### Reaching a set volume per atom in SnO2 (I4_1/amd) by changing the biaxial strain in the (001) plane

For SnO2 (I4_1/amd), which biaxial strain in the (001) plane brings the volume per atom to 13.23 Å³, within 0.02 Å³? We calculate it with rigid-ion Morse, using LAMMPS. Only -1.2, 0, +1.2 and +2.4 % are possible settings for a run here.

We start at +1.2 % and get 13.39 Å³. So far the result is too high. The physics helps here: stretching a crystal usually gives it more volume. Following that, we run 0 % and obtain 13.23 Å³. That is within the tolerance, so the search stops here.